## Selecting from crystals of space group I4_1/a that contain oxygen by density

We seek, among 15 crystals of space group I4_1/a that contain oxygen, a crystal whose density is 8.7 g/cm³ to within 0.2 g/cm³. Each candidate is calculated in turn using r2SCAN in the unnamed plane-wave code.

Known values of the mean atomic mass for the candidates are as follows.

| candidate | mean atomic mass (u) |
|---|---|
| NbO2 | 41.63 |
| SrWO4 | 55.91 |
| ZrHfO4 | 55.62 |
| LaNbO4 | 49.30 |
| CaSeO4 | 30.51 |
| NaIO4 | 35.65 |
| ZrTiO4 | 33.85 |
| MgMoO4 | 30.71 |
| BaWO4 | 64.19 |
| HfGeO4 | 52.52 |
| BaMoO4 | 49.55 |
| NiCu2O4 | 35.68 |
| LuBiO4 | 74.66 |
| BiVO4 | 53.99 |
| ZnMoO4 | 37.55 |

In earlier results for crystals of space group I4_1/a that contain oxygen, crystals with a higher mean atomic mass mostly have a higher density. This rule, which applies to crystals of space group I4_1/a that contain oxygen, directs the search.

A first calculation, for ZnMoO4, yields a density of 5.5 g/cm³. The result is below target, so a higher mean atomic mass is called for. BaWO4 has 64.19 u and comes out at 6.3 g/cm³. This is too low, so a crystal with a higher mean atomic mass is tried next: LuBiO4, whose mean atomic mass is 74.66 u. It gives 9.8 g/cm³. Result: no crystal found. The target was 8.7 g/cm³, and by the guiding rule the mean atomic mass of a suitable crystal should lie between 64.19 u and 74.66 u. None of the candidates not yet tried has mean atomic mass in this interval. The nearest value obtained was 9.8 g/cm³, for LuBiO4.